The question is which of 15 crystals of three elements has a maximum zone-centre phonon frequency without LO shift of 578.9 cm⁻¹, to within 30.0 cm⁻¹. The maximum zone-centre phonon frequency without LO shift is calculated for one candidate at a time with Quantum ESPRESSO at the LDA level. The table below gives the mean atomic mass of each candidate, which is known in advance.

```json
[
  {"candidate": "H4NF (P6_3mc)", "mean atomic mass (u)": 6.17},
  {"candidate": "B2PN (P-4m2)", "mean atomic mass (u)": 16.65},
  {"candidate": "Zn2SeS (P3m1)", "mean atomic mass (u)": 60.45},
  {"candidate": "Ca5ZnO6 (P-3m1)", "mean atomic mass (u)": 30.15},
  {"candidate": "LiICl2 (R-3m)", "mean atomic mass (u)": 51.19},
  {"candidate": "LiInO (P4/mmm)", "mean atomic mass (u)": 45.92},
  {"candidate": "CsBiF6 (R-3)", "mean atomic mass (u)": 56.98},
  {"candidate": "HfInPd2 (Heusler)", "mean atomic mass (u)": 126.54},
  {"candidate": "AlCuGe (half-Heusler)", "mean atomic mass (u)": 54.39},
  {"candidate": "Sn3TeSe2 (P-3m1)", "mean atomic mass (u)": 106.95},
  {"candidate": "Al4AsP3 (R3m)", "mean atomic mass (u)": 34.47},
  {"candidate": "CaClF (P4/nmm)", "mean atomic mass (u)": 31.51},
  {"candidate": "Al5InSb6 (P31m)", "mean atomic mass (u)": 81.69},
  {"candidate": "Al2CuRh (Heusler)", "mean atomic mass (u)": 55.10},
  {"candidate": "ZnCdTe2 (R3m)", "mean atomic mass (u)": 108.25}
]
```

Among crystals of three elements, a higher mean atomic mass has generally gone together with a lower maximum zone-centre phonon frequency without LO shift in earlier results. The search makes use of this.

We begin with B2PN, which gives 923.2 cm⁻¹. As the result exceeds the target, the next candidate should have a higher mean atomic mass. Al4AsP3, with 34.47 u, yields 460.2 cm⁻¹. On a linear estimate from the last two results, the target corresponds to a mean atomic mass of roughly 29.90 u. The closest remaining candidate is Ca5ZnO6, at 30.15 u, which yields 568.2 cm⁻¹. As the value lies within the tolerance of the target, this crystal is the one sought, found after three runs.